Finding the biaxial strain in the (010) plane that gives SiGe (Pmma) a chosen maximum zone-centre phonon frequency without LO shift

The task was to set the biaxial strain in the (010) plane so that SiGe (Pmma) had a maximum zone-centre phonon frequency without LO shift of 466.93 cm⁻¹, within 2.00 cm⁻¹. Calculations with PBEsol in VASP 6.6.1 answered it. The answer had to come from runs at 0, +1, +2 and +3 %. Those were the only settings allowed.

At +2 %, the first run gave 453.35 cm⁻¹.

The result fell short. We needed a second point, so we ran at +1 %. The value was 466.39 cm⁻¹. This lay within the tolerance of the target, so we stopped.